Determination of the strain along [001] under uniaxial stress that gives ZrSi4GeN8 (Pm) a specified volume per atom

For ZrSi4GeN8 (Pm), the strain along [001] under uniaxial stress is varied until the calculated volume per atom equals 12.157 Å³ within 0.010 Å³. All runs use GFN1-xTB in tblite. Calculations are available only at the following settings: 0, +1, +2 and +3 %.

The starting point is 0 %. The result there is 11.967 Å³.

At this stage the result is too low. It is known that stretching a crystal usually gives it more volume. The search therefore moves to +2 %, where the value is 12.101 Å³.

From a straight line through the previous two points, the target should be reached at roughly +2.8 %. The next run, at +3 %, gives 12.164 Å³.

This satisfies the tolerance, and the search is concluded.